Calculations with r2SCAN in the unnamed plane-wave code determine at which pressure the lattice parameter a of TiPbTeO2 (I4mm) comes to 3.5211 Å within 0.0070 Å. The available settings are limited to 0, 5, 10 and 20 GPa.

We start at 10 GPa and obtain 3.5830 Å.

So far the result is too high. From physics, pressure usually shortens the lattice parameters. This points to 20 GPa, and the run gives 3.5251 Å.

This value is within the tolerance, which ends the search.